The aim is the share of Se replaced by Te that brings the Debye temperature of InCuSeS (P1) to 235.74 K, within 0.70 K. Calculations with r2SCAN in the unnamed plane-wave code answer this. Calculations are available only at 25, 50, 75 and 100 %.

A first run at 100 % gives 231.55 K.

The value from the first run, made at an extreme setting, is below the target. The search therefore moves to the settings on one side, starting with 75 %, which gives 235.78 K.

The target of 235.74 K is thus met within tolerance, after two runs.